**Crystals that contain sulfur: selection by mean nearest-neighbour distance**

The aim is to find, among 11 crystals that contain sulfur, one with a mean nearest-neighbour distance of 2.3553 Å to within 0.0200 Å. Candidates are calculated one after another using r2SCAN in VASP.

Listed below is the mean atomic mass of each candidate, known before the search.

| candidate | structure | mean atomic mass (u) |
|---|---|---|
| Cd4TeSeS2 | Pm | 90.0 |
| HfZnCu2S4 | I-4 | 62.4 |
| Bi4Se3SI4 | Pm | 134.4 |
| CdS | P3m1 | 72.2 |
| Tl3AsS3 | R3m | 112.0 |
| Na6ZnSe2S2 | Cmc2_1 | 38.7 |
| TiS2 | I-42d | 37.3 |
| SrGeTeS6 | P-31c | 53.4 |
| Pb4SeS3 | Pmmm | 125.5 |
| AlGaCdS4 | I-4 | 48.2 |
| CdSnS2 | P4/mmm | 73.8 |

Guided by earlier results for crystals that contain sulfur, in which a higher mean atomic mass mostly came with a larger mean nearest-neighbour distance, the search picks its candidates accordingly.

1. As a starting point, Bi4Se3SI4 is calculated, giving a mean nearest-neighbour distance of 2.8655 Å.
2. A lower mean atomic mass is needed after this high result, and HfZnCu2S4, at 62.4 u, is calculated next, giving 2.3248 Å.
3. According to a linear estimate from the last two results, the target corresponds to a mean atomic mass of about 66.5 u. The nearest remaining candidate is CdS, at 72.2 u, which yields 2.5474 Å.

The search ended without a match. Based on the results gathered and the rule that guided the search, the wanted crystal was expected to have a mean atomic mass between 62.4 u and 72.2 u, yet none of the untried candidates fell within that range. The closest result was that of HfZnCu2S4, at 2.3248 Å.